### Tuning the band gap of MgZnCd2Te4 (I-4) by biaxial strain in the (001) plane

I need the biaxial strain in the (001) plane at which MgZnCd2Te4 (I-4) has a band gap of 1.069 eV, with a tolerance of 0.004 eV. To find it I ran PBE calculations in GPAW 26.7.0 at several settings. Only the following settings can be run: -1, -0.5, 0, +0.5 and +1 %.

A first calculation at -0.5 % yields 1.111 eV. Too high. A single run gives no direction, so I added a run at -1 % and got 1.113 eV. That step went the wrong way, so I switched to 0 % on the other side. It gives 1.106 eV. The direction was right, but the step was too short. The next run is at +0.5 %, with 1.069 eV. That is within tolerance, so I stopped there.